## Lattice parameter a of Ba2Zr3PbO9 (P4/mmm) as a function of pressure

PBEsol calculations with the unnamed plane-wave code locate the pressure giving Ba2Zr3PbO9 (P4/mmm) a lattice parameter a of 4.1662 Å (tolerance 0.0040 Å). Calculations are available only at 0, 2.5, 5, 7.5 and 10 GPa.

At 7.5 GPa, the result is 4.1109 Å. The value is too low. Since pressure usually shortens the lattice parameters, the next setting is 2.5 GPa, which gives 4.1479 Å.

The last two results, joined by a straight line, meet the target near 0.0 GPa. At 0 GPa, the closest available setting, the value is 4.1682 Å. This is within tolerance of the target, and no further runs are needed.